**A target Debye temperature among crystals of four elements**

Here the task is to find, among 12 crystals of four elements, a crystal whose Debye temperature is 332.83 K, with a tolerance of 20.00 K. Each candidate is calculated separately with PBEsol, running VASP.

The table below lists the mean nearest-neighbour distance of every candidate, taken from earlier calculations.

| candidate | mean nearest-neighbour distance (Å) |
|---|---|
| Nb3V3CoRh (R3) | 2.4773 |
| Zr2TaC2N (P-3m1) | 2.2663 |
| KSn2AsBr2 (P-6m2) | 3.0694 |
| Nb4Co4SiGe3 (P-43m) | 2.4268 |
| CsSr2AsCl2 (P-6m2) | 3.1719 |
| KNaTa2O6 (Amm2) | 2.1397 |
| Zn2CdTeS2 (P3m1) | 2.4301 |
| CaZn2SeS2 (Imm2) | 2.3990 |
| Cs2LiBiCl6 (Fm-3m) | 2.7984 |
| CsRbIBr (I4/mmm) | 3.6934 |
| Li6PIO5 (F-43m) | 1.8758 |
| Mg2HgTe2Se (I-4m2) | 2.6973 |

Earlier results for crystals of four elements show that those with a larger mean nearest-neighbour distance mostly have a lower Debye temperature. I use this to guide my choice.

I start with Zr2TaC2N, whose Debye temperature comes out at 651.02 K. Too high, then. I move to KSn2AsBr2, whose mean nearest-neighbour distance is larger at 3.0694 Å, and get 180.14 K. Drawing a straight line through the two latest points, I expect the target at a mean nearest-neighbour distance of about 2.8090 Å. I take Cs2LiBiCl6, at 2.7984 Å, the nearest one left, and obtain 183.46 K. That is too low, so I turn to a crystal with a smaller mean nearest-neighbour distance: CaZn2SeS2, at 2.3990 Å. It gives 199.22 K. After four runs, I have to stop the search here. From the results so far and the rule that guided it, the crystal I want should have a mean nearest-neighbour distance between 2.2663 Å and 2.3990 Å, but none of the candidates I have not yet tried falls in that range. The closest I came was CaZn2SeS2, with 199.22 K.